The question was which of 10 crystals of space group Cmmm that contain oxygen came to a maximum zone-centre phonon frequency without LO shift of 858 cm⁻¹, within 10 cm⁻¹. Candidates were calculated one after the other with rigid-ion Morse in LAMMPS 22 Jul 2025.

For each candidate the bulk modulus had been calculated before. The table gives these values.

| candidate | bulk modulus (GPa) |
|---|---|
| Zr2TiSiO8 | 266.0 |
| ZrGeO4 | 274.6 |
| MgZnO2 | 121.3 |
| Ba2SrTi3O9 | 164.5 |
| TiSiGe2O8 | 270.1 |
| ZrSiO4 | 286.2 |
| SiGeO4 | 294.7 |
| GeSn3O8 | 229.2 |
| Ti2Sn3O10 | 219.2 |
| BaCa2Ti3O9 | 171.5 |

Earlier results for crystals of space group Cmmm that contain oxygen showed that those with a higher bulk modulus mostly had a higher maximum zone-centre phonon frequency without LO shift. This guided the choice of candidates.

1. Run 1 was on Ba2SrTi3O9. The maximum zone-centre phonon frequency without LO shift came to 694 cm⁻¹.
2. To bring the value up toward the target, a higher bulk modulus was tried: Zr2TiSiO8, at 266.0 GPa, which gave 946 cm⁻¹.
3. A linear estimate gave a bulk modulus of about 230.6 GPa for the target. Among the remaining crystals, GeSn3O8 (229.2 GPa) came nearest. It gave 890 cm⁻¹.
4. From a straight line through the last two points, the target lay at a bulk modulus of about 208.2 GPa. Ti2Sn3O10, at 219.2 GPa, was the closest match left, and it gave 873 cm⁻¹.
5. The last result was above the target. Next was BaCa2Ti3O9, chosen for its lower bulk modulus of 171.5 GPa, and it gave 794 cm⁻¹.

The search ended without a match. The results so far and the rule guiding the search indicated that the wanted crystal should have a bulk modulus between 171.5 GPa and 219.2 GPa, but none of the untried candidates fell in that range. The closest result was that of Ti2Sn3O10, at 873 cm⁻¹.